We search for the pressure at which the mean nearest-neighbour distance of MgS (rock salt) reaches 2.577 Å within 0.005 Å, using PET-OMAD-S calculations in UPET. The available settings are limited to 0, 2.5, 5 and 10 GPa.

At 0 GPa, the first calculation yields 2.589 Å.

The current value is too high. Since pressure usually brings the atoms closer together, the next run uses 2.5 GPa and gives 2.562 Å.

Between 0 GPa and 2.5 GPa, two adjacent settings, the result passes the target of 2.577 Å, but neither run lands within the tolerance. We report 0 GPa as the closest, with 2.589 Å. Linear interpolation places the target at about 1.1 GPa.